The biaxial strain in the (100) plane at which VZn2Al (P4/mmm) reaches a chosen minimum optical phonon frequency

Using PBE in VASP 6.6.1, I searched for the biaxial strain in the (100) plane at which the minimum optical phonon frequency of VZn2Al (P4/mmm) equals 170.3 cm⁻¹, within a tolerance of 0.8 cm⁻¹. Please keep in mind that the runs are restricted to -3, -2, -1 and 0 %.

A first run at 0 % gave a value of 155.7 cm⁻¹. −2 % was tried next, because the first run, made at the end of the range of settings, gave a value that was too low and left candidates on one side only. It gave 165.1 cm⁻¹. The last two runs, joined by a straight line, suggest about −3.1 %. At −3 %, the nearest setting available, the result was 170.7 cm⁻¹. As this is within the tolerance, no further runs were needed. The search took three runs in total.

I have collected all of these runs in the following table, in chronological order.

| strain (%) | min. optical phonon at Γ (cm⁻¹) |
|---|---|
| 0 | 155.7 |
| −2 | 165.1 |
| −3 | 170.7 |